## Biaxial strain in the (0001) plane as a handle on the volume per atom of TiO2 (P6_422)

In this exercise, the biaxial strain in the (0001) plane is varied until the volume per atom of TiO2 (P6_422) lies within 0.020 Å³ of 19.425 Å³. The volume per atom is calculated with PBEsol in VASP. Keep in mind that calculations are possible at -3, -2, -1 and 0 % only.

Starting at 0 %, the result is 19.707 Å³.

So far the result is too high, and it is known that stretching a crystal usually gives it more volume. The search therefore continues with -2 % and obtains 19.419 Å³.

The target of 19.425 Å³ is now met within the tolerance, and the search is complete.